The goal is to find the biaxial strain in the (0001) plane that gives AlBN2 (R3m) a band gap of 2.66 eV, within 0.02 eV. Calculations with LDA in SIESTA are used for this. Results can be computed for -1.5, 0, +1.5 and +3 %, but not for any other setting.

The first calculation is at 0 %. The result is 2.84 eV. This is too high. One result is not enough to tell which way to change the setting. I therefore tried -1.5 %, which gives 2.65 eV. This is within the tolerance. The search is complete. An interpolation between the runs gives about -1.42 % for exactly 2.66 eV.